It was to be found which of 15 films with (001) faces that contain iridium reaches a work function of 5.58 eV, within 0.05 eV. For this, the candidates were calculated one at a time with PBE, using VASP. Listed below is the mean nearest-neighbour distance of each candidate, taken from earlier calculations.

```
candidate        crystal structure                     film  mean nearest-neighbour distance (Å)
Ag3Ir2(001)                      –  10 Å, Ir at the surface                                2.855
IrW(001)                      Pmma                    9.7 Å                                2.712
Pt4Ir(001)                    I4/m                    7.9 Å                                2.710
Al9Ir2(001)                 P2_1/c                   13.1 Å                                2.515
IrSi(001)                     Pnma                    6.3 Å                                2.384
Pd3Ir2(001)                      –  10 Å, Ir at the surface                                2.711
CoIrSi2(001)                     –   9 Å, Ir at the surface                                2.358
NbIrGe(001)                   Pnma                    3.7 Å                                2.571
IrTe2(001)                    Pa-3                   13.1 Å                                2.644
Co2PtIrSi4(001)                  –   9 Å, Pt at the surface                                2.369
Co2IrRuSi4(001)                  –   9 Å, Ru at the surface                                2.339
Ir(001)                        fcc                    5.8 Å                                2.677
IrRu(001)                     Pmmn                   19.0 Å                                2.659
NiPd2IrGe2(001)              P-4m2                   12.9 Å                                2.499
Co3Ir2(001)                   Immm                    6.5 Å                                2.472
```

Among films with (001) faces that contain iridium, earlier results indicate that the work function is mostly larger where the mean nearest-neighbour distance is larger. This served as a guide in the search.

The search was started with Co2PtIrSi4(001), which gave 4.78 eV. To bring the result up, IrTe2(001) was taken next, as its mean nearest-neighbour distance of 2.644 Å is larger. It gave 4.51 eV. The rule of thumb did not hold for IrTe2(001): its result lies further from the target. So more than the mean nearest-neighbour distance counts, and further candidates were calculated. To bring the result up, Ag3Ir2(001) was taken next, as its mean nearest-neighbour distance of 2.855 Å is larger. It gave 5.60 eV. This crystal is therefore the one that was looked for, and the search was ended there.